Find the pressure that brings the elastic constant C11 of NiAs (NiAs type) to 230 GPa within 2 GPa. Calculations use PET-OMAD-S in UPET 0.3.1. Calculations can only be run at the following settings: 0, 2, 4 and 8 GPa.

Starting at 0 GPa, the calculation gives 190 GPa. Since the first run was already at an end of the range and came out too low, all remaining settings lie on one side. 4 GPa is next and gives 207 GPa. A straight line through the two latest results meets the target near 9.4 GPa, so the next run is at 8 GPa: 229 GPa. That lies within the tolerance, and the search is complete after three runs.